Calculations with PBEsol in VASP 6.6.1 locate the biaxial strain in the (0001) plane that brings the volume per atom of RhRu3 (P-6m2) to 13.100 Å³, within 0.010 Å³. Results are available solely for -1.5, -1, -0.5 and 0 %.

Initially, at 0 %, the value is 13.290 Å³. The result is too high, and because stretching a crystal usually gives it more volume, the correction points toward -1 %. The run there gives 13.105 Å³. The target of 13.100 Å³ is thus met within the tolerance.